Which biaxial strain in the (001) plane gives TiO2 (Pbca) a strain normal to the plane of 1.5 % within 0.1 %? Runs with Buckingham in LAMMPS 22 Jul 2025 answer this. Runs are possible only at -1.5, -0.75, +0.75 and +1.5 %.

First run at +1.5 % gives -1.3 %. -0.75 % comes next, because the value is too low and a crystal that is stretched in a plane usually gets thinner across it. It yields 0.7 %. By a straight line through the last two runs, the target lies at about -1.65 %. Run at -1.5 %, the nearest available: 1.4 %. The search is complete after three runs, as this result lies within tolerance.

Runs in chronological order:

| strain (%) | normal strain (%) |
|---|---|
| 1.5 | -1.3 |
| -0.75 | 0.7 |
| -1.5 | 1.4 |